The aim is a uniaxial stress of -0.238 GPa for Rb2AgBiBr6 (Fm-3m), within 0.030 GPa. The strain along [111] under uniaxial stress required is searched for with PBEsol in GPAW. No settings other than -2, -1, +1 and +2 % were considered in the runs.

At +2 %, the first run yields 0.332 GPa.

It is known that more stretching needs more tensile stress. As the current value is too high, -1 % is run next and gives -0.166 GPa.

The last step went the right way but not far enough, so -2 %, further on, is tried next. It gives -0.332 GPa.

The results for the neighbouring settings -2 % and -1 % bracket the target of -0.238 GPa, and no setting in between is available. Neither is within the tolerance. -1 % is closest, with -0.166 GPa. By linear interpolation the target corresponds to about -1.4 %.